At which strain along [100] under uniaxial stress does the volume per atom of TiIn (P4/mmm) reach 18.311 Å³, within 0.009 Å³? This is answered with PBEsol calculations in GPAW 26.7.0. The accessible settings are limited to -0.75, 0, +0.75 and +1.5 %, and no intermediate values can be run.

The search starts at +1.5 %, which gives 18.439 Å³.

So far the result is too high, and stretching a crystal usually gives it more volume. This points to 0 % as the next setting, which yields 18.313 Å³.

Here the result falls within the tolerance, which concludes the search.